The target is a uniaxial stress of 0.735 GPa for In2BAs3 (P3m1), within 0.100 GPa, and the setting to find is the strain along [0001] under uniaxial stress. The runs used PBEsol in GPAW. We can only run the calculations at -1, -0.5, +0.5 and +1 %.

At +1 %, the first run gives 1.327 GPa. The value so far is too high. Since more stretching needs more tensile stress, the next run was +0.5 %, which gave 0.666 GPa.

The result is within the tolerance. The search is finished after two runs. Exactly 0.735 GPa would correspond to about +0.552 %, by interpolation between the runs.